Question: which strain along [1-100] under uniaxial stress gives CrS2 (CdI2 type) a uniaxial stress of -1.245 GPa, within 0.300 GPa? It is answered by runs with rev-vdW-DF2 in VASP 6.6.1. Only the following settings are available: -2.4, -1.2, +1.2 and +2.4 %.

Run one is made at -2.4 % and gives -2.882 GPa. The value so far is too low. Since more stretching needs more tensile stress, the next setting is -1.2 %, which gives -1.403 GPa. The search therefore ends here, after two runs, with a result close enough to -1.245 GPa.